Dependence of the film height of TiSn2Se6 (single layer) on strain along a shortest lattice vector under uniaxial stress

For TiSn2Se6 (single layer), the strain along a shortest lattice vector under uniaxial stress is sought at which the film height equals 3.226 Å, with a tolerance of 0.005 Å. The values are obtained from calculations with PBE in CP2K. For this purpose, computations are limited to the values -3, -1.5, 0, +1.5 and +3 %.

At 0 %, the first run produces a value of 3.271 Å. This value is too high, and a single run does not indicate in which direction to proceed. A second run is therefore made at +3 %, giving 3.210 Å. With the target bracketed by the runs at 0 % and +3 %, an intermediate setting of +1.5 % is tried, giving 3.224 Å. The value falls within the accepted tolerance, which brings the search to an end after three runs.

For reference, the runs are tabulated below in the order of their execution.

```
strain (%)  height (Å)
0                3.271
3                3.210
1.5              3.224
```